### Finding the biaxial strain in the (0001) plane that gives Ga2In2Se3S (P3m1) the wanted band gap

Question: at which biaxial strain in the (0001) plane does Ga2In2Se3S (P3m1) reach a band gap of 0.947 eV, to within 0.050 eV? The answer comes from HSE06@PBE calculations run in GPAW 26.7.0. For the structures, we relied on a prior relaxation with PBE+D3(BJ). Keep in mind that results exist only at -2.4, -1.2, 0, +1.2 and +2.4 %.

The first run, at -1.2 %, gives 1.481 eV.

That is too high, and one run doesn't show which way to go, so a second run follows at +1.2 %. It gives 0.961 eV. That result is within the tolerance, which ends the search.